Finding the biaxial strain in the (100) plane at which SiO2 (rutile) reaches a set minimum direct gap

Sought is the biaxial strain in the (100) plane that brings the minimum direct gap of SiO2 (rutile) to 5.28 eV, to within 0.04 eV, as calculated with PBEsol in Quantum ESPRESSO 7.5. Runs can be done only at -2, -1, 0, +1 and +2 %.

The first run, at -1 %, gives 5.61 eV.

That is too high, and one run alone does not show which way to go, so a second run is made at 0 %. It gives 5.37 eV.

Further in the same direction, at +2 %, the result is 4.94 eV.

The runs at 0 % and +2 % bracket the target. A run at +1 %, between them, gives 5.15 eV.

Between the neighbouring settings 0 % and +1 % the result passes the target of 5.28 eV, yet both miss the tolerance. So the search ends without a match. 0 % comes closest with 5.37 eV, and a straight line between the two points gives about +0.4 % for the target.